At which pressure does the lattice thermal conductivity at 300 K of AlAs (zinc blende) reach 76.35 W/(m K), within 0.20 W/(m K)? Calculations with PBEsol in VASP answer this. Calculations are available only at the following settings: 0, 1, 2 and 3 GPa.

Our starting point is 0 GPa, which gives 73.38 W/(m K). Since the first run already sat at one end of the range of settings and its value was too low, the remaining candidates all lie on one side of it. Of these, 2 GPa comes next, and it gives 75.12 W/(m K). If we draw a straight line through the last two results, it meets the target near 3.4 GPa. We run at 3 GPa, the closest setting available, and obtain 76.47 W/(m K). That is close enough to 76.35 W/(m K), and the search stops after three runs.